To find a crystal with a minimum direct gap of 3.81 eV, within 0.10 eV, among 12 crystals that contain bismuth, the candidates are calculated successively with G0W0@PBE in VASP. Prior to these calculations, all structures were relaxed with PBE+D3(BJ). The table below gives the mean atomic mass of every candidate, which is known in advance.

\begin{tabular}{lrr}
\hline
candidate & structure & mean atomic mass (u) \\
\hline
BiSb3Te3Se3 & R3m & 119.40 \\
BiSbSe2Br2 & P2\_1/m & 108.08 \\
Bi2Se3 & R-3m & 130.97 \\
BiClO & P4/nmm & 86.81 \\
NbBiI8 & C2/m & 131.71 \\
BiAsTeSe2 & R3m & 113.89 \\
BiSbTe3 & R3m & 142.71 \\
BiTeF & P6\_3mc & 118.53 \\
InBiTeSe2 & R3m & 121.87 \\
BiSbI3Cl3 & P3 & 102.22 \\
BiSbTeSe2 & P2/m & 123.26 \\
BiIO & P4/nmm & 117.29 \\
\hline
\end{tabular}

Among crystals that contain bismuth, a higher mean atomic mass has in earlier results mostly gone together with a smaller minimum direct gap. The search draws on this tendency.

For BiIO, the first candidate, the calculation yields 2.74 eV. Being too low, this value points to a crystal with a lower mean atomic mass. BiSbI3Cl3, with 102.22 u, is calculated next and gives 3.16 eV. To raise the result, the search moves to a lower mean atomic mass, selecting BiClO (86.81 u). The value obtained is 3.76 eV. This crystal is therefore the one sought, and the search ends.